The aim of this search is to find the pressure at which the mean nearest-neighbour distance of Si (diamond) reaches 2.3525 Å, within 0.0030 Å. Each run is a PBE calculation in VASP. Calculations are possible at 0, 2, 4, 6 and 8 GPa. Settings in between these values are not covered.

Starting at 8 GPa, the calculation returns 2.3084 Å. So far the value is too low. It is known that pressure usually brings the atoms closer together, and this points to 6 GPa as the next setting. The run there returns 2.3215 Å. The last two results define a straight line that reaches the target at about 1.3 GPa. Since the closest setting available is 2 GPa, the next run uses it and gives 2.3511 Å. The search is complete after three runs, because this value is within the tolerance.